For CaBe2P2 (P-3m1), the aim is a lattice parameter b of 3.843 Å, within 0.007 Å. The share of P replaced by As is varied, and each setting is calculated with PBE in the unnamed code. Runs can be carried out at 0, 25, 50, 75 and 100 %, and at no other setting.

At 25 %, the first calculation gives 3.776 Å.

The target lies above this value. A second run at 0 % is needed to see which way the value moves. It returns 3.741 Å.

A linear estimate based on the two most recent runs gives about 73 %. The nearest setting available is 75 %, and the result there is 3.847 Å.

With this value the target is reached within the tolerance. The search is complete.